Identifying a crystal with the required surface energy among films with (11-20) faces that contain copper

From a set of 15 films with (11-20) faces that contain copper, a crystal with a surface energy of 1.441 J/m² is sought, with a tolerance of 0.040 J/m². The surface energy is computed for one candidate at a time using EAM in LAMMPS 22 Jul 2025. Earlier calculations provide the mean nearest-neighbour distance for every candidate, as summarised in the following table.

\begin{tabular}{lrrr}
\hline
candidate & crystal structure & film & mean nearest-neighbour distance (Å) \\
\hline
AlCoCu(11-20) & P3m1 & 5.3 Å & 2.5021 \\
Al3CuAg(11-20) & P3m1 & 4.3 Å & 2.6075 \\
AlCuAg2(11-20) & P3m1 & 8.5 Å & 2.6630 \\
CuAg(11-20) & P3m1 & 5.5 Å & 2.5621 \\
Al3Cu3Ag(11-20) & R3m & 6.9 Å & 2.6136 \\
Cu(11-20) & hcp & 3.8 Å & 2.4954 \\
NiCu(11-20) & R-3m & 7.5 Å & 2.4868 \\
Al7Cu(11-20) & R-3m & 7.1 Å & 2.7233 \\
AlNiCu(11-20) & P3m1 & 5.4 Å & 2.5025 \\
CoCuAg(11-20) & P3m1 & 6.6 Å & 2.5108 \\
CoCu(11-20) & R-3m & 3.7 Å & 2.4671 \\
AlCu(11-20) & WC type & 9.7 Å & 2.5513 \\
TiAlCu(11-20) & P3m1 & 6.9 Å & 2.6569 \\
FeNiCu(11-20) & P3m1 & 5.0 Å & 2.4606 \\
FeCu(11-20) & R-3m & 6.2 Å & 2.4975 \\
\hline
\end{tabular}

Previous calculations on films with (11-20) faces that contain copper show a tendency for the surface energy to be lower when the mean nearest-neighbour distance is larger. This tendency informs the choice of the next candidate.

The first calculation is carried out for Al7Cu(11-20) and yields a surface energy of 1.125 J/m². Being below the target, this result points to a crystal with a smaller mean nearest-neighbour distance. AlCuAg2(11-20), whose mean nearest-neighbour distance is 2.6630 Å, gives 1.200 J/m². Fitting a straight line to the last two points gives a mean nearest-neighbour distance of roughly 2.4692 Å for the target. Among the candidates left, CoCu(11-20), with 2.4671 Å, is closest. Its result is 2.031 J/m². A linear estimate from the two most recent results puts the target near a mean nearest-neighbour distance of 2.6062 Å. The nearest remaining candidate is Al3CuAg(11-20) (2.6075 Å), which yields 0.998 J/m². The straight line through the two latest results reaches the target at a mean nearest-neighbour distance near 2.5473 Å. AlCu(11-20), whose mean nearest-neighbour distance of 2.5513 Å is the closest among those left, gives 1.425 J/m². This is the crystal that was sought, and the search concludes here.